## Tuning the mean nearest-neighbour distance of ZrTaC2 (Pmm2) by biaxial strain in the (010) plane

At which biaxial strain in the (010) plane does the mean nearest-neighbour distance of ZrTaC2 (Pmm2) reach 2.275 Å, within 0.001 Å? Calculations with PBE in VASP answer this. We can run at -1, -0.5, 0, +0.5 and +1 %. No other settings are possible.

A run at 0 % comes first. It gives 2.281 Å.

The value so far is too high. We know that stretching a crystal usually moves its atoms apart. This points to −1 % as the next setting. It gives 2.269 Å.

By a linear estimate, the target lies at about −0.50 %. The next run is at −0.5 %, the nearest available setting. It yields 2.275 Å.

This is close enough to the target of 2.275 Å. The search is complete.